We want to find the pressure at which the mean nearest-neighbour distance of TaVSe5 (I4mm) reaches 2.30 Å, within 0.01 Å. To answer this, we run PBEsol calculations in the unnamed plane-wave code. We are restricted here to a fixed set of settings, namely 0, 1, 2 and 4 GPa.

We start with 0 GPa and obtain 2.33 Å. We know that pressure usually brings the atoms closer together. With the current value too high, this points to 1 GPa as the next setting, and the run there gives 2.32 Å. The direction was right, but the target is not yet reached. Going on to 2 GPa, we obtain 2.30 Å. That lies close enough to the target of 2.30 Å, and the search is complete after three runs.